Calculations with r2SCAN in GPAW 26.7.0 were used to find the share of Ge replaced by Si at which Ti2WGe6 (C222) has a lattice parameter b of 8.4642 Å, within 0.0200 Å. No setting other than 0, 33.3, 50, 83.3 and 100 % is accessible to the calculations.

At 50 %, the first calculation gave 8.3016 Å. The result fell short of the target. A second run at 0 % was needed to see which way to move, and it gave 8.4723 Å. This lies within the tolerance of the target value. No further runs are needed. Between the runs, the value of 8.4642 Å would be reached at roughly 2.4 %.